### Tuning SiGe (zinc blende) to a chosen minimum direct gap by varying the thickness of a hydrogen-capped film with (110) faces

This search asks which thickness of a hydrogen-capped film with (110) faces gives SiGe (zinc blende) a minimum direct gap of 1.545 eV, within 0.030 eV. The calculations are done with HSE06@PBE in GPAW. The geometries used here come from an earlier relaxation with PBE. Runs can be done at 4, 9.9, 15.9 and 21.8 Å, but not at any setting in between or beyond.

A first calculation at 9.9 Å yields 1.769 eV. The value is above the target, but one run alone cannot tell us which way to move. A second run at 15.9 Å gives 1.557 eV. This lies within the tolerance, and we stop here after two runs.